Calculations with PBE in VASP 6.6.1 are carried out at several settings of biaxial strain in the (11-20) plane in order to determine where the density of Mn2CoNiSb2 (R3m) reaches 7.643 g/cm³, within 0.010 g/cm³. Calculations are available only at the following settings: -1.6, -0.8, 0, +0.8 and +1.6 %.

A first calculation is carried out at 0 %. It gives 7.785 g/cm³.

With the value too high, the relation that stretching a crystal usually lowers its density determines the side on which to continue. The run at +1.6 % returns 7.646 g/cm³. This result is within the tolerance, and the search ends after two runs.